Search over biaxial strain in the (010) plane for the mean nearest-neighbour distance of AlIn2SbAs2 (Imm2)

Goal: find the biaxial strain in the (010) plane at which the mean nearest-neighbour distance of AlIn2SbAs2 (Imm2) reaches 2.61 Å, within 0.01 Å. Calculations with PBE in CP2K. We can compute at -2.4, -1.2, 0, +1.2 and +2.4 %, and at no setting in between.

The first calculation, at +1.2 %, returns 2.66 Å.

As stretching a crystal usually moves its atoms apart, a value that is too high calls for a step toward -1.2 %. That run gives 2.63 Å.

The last two runs put the target at about -2.8 % on a straight line. The closest setting, -2.4 %, gives 2.61 Å.

This result is close enough to 2.61 Å, and the search ends.